Finding the biaxial strain in the (0001) plane at which Si3Ge (P3m1) reaches a given strain normal to the plane

At what biaxial strain in the (0001) plane does the strain normal to the plane of Si3Ge (P3m1) reach −0.4 %, within 0.1 %? To be settled by PBEsol calculations in Quantum ESPRESSO 7.5. Only -2.4, -1.2, +1.2 and +2.4 % can be run, and nothing else is available.

At +2.4 % the result is −0.7 %. +1.2 % next, because the value is too low and a crystal that is stretched in a plane usually gets thinner across it. Result: −0.4 %. This is close enough to −0.4 %, so the search ends here, after two runs.